## Which of the crystals that contain scandium has the minimum direct gap I need

Goal: find which of 8 crystals that contain scandium comes to a minimum direct gap of 0.5 eV, within 0.1 eV. I ran PBE in SIESTA 5.4.2, one candidate after another. Earlier calculations already give the mean nearest-neighbour distance for all candidates. Here they are:

```
candidate          mean nearest-neighbour distance (Å)
ScIn3N4 (P3m1)                                    2.16
Sc2GeTe3Se (Imm2)                                 2.83
ScAlO3 (R-3c)                                     1.93
ScInN2 (P4/mmm)                                   2.31
Sc2ZrO5 (Cmc2_1)                                  2.05
ScInN2 (P-4m2)                                    2.14
ScAlN2 (Pmmn)                                     2.10
ScGaO3 (P6_3/mmc)                                 2.00
```

Among crystals that contain scandium, a larger mean nearest-neighbour distance has mostly gone with a smaller minimum direct gap in earlier results, so I let that guide which candidate to try.

The first candidate is Sc2ZrO5, and its minimum direct gap comes out as 4.4 eV. Too high. I moved to Sc2GeTe3Se, whose mean nearest-neighbour distance is larger at 2.83 Å, and got 0.3 eV. That is too low, so next is a crystal with a smaller mean nearest-neighbour distance: ScInN2 (P4/mmm), with 2.31 Å. It gives 0.5 eV. That matches the target of 0.5 eV within the tolerance, so this crystal is the one, found after three runs.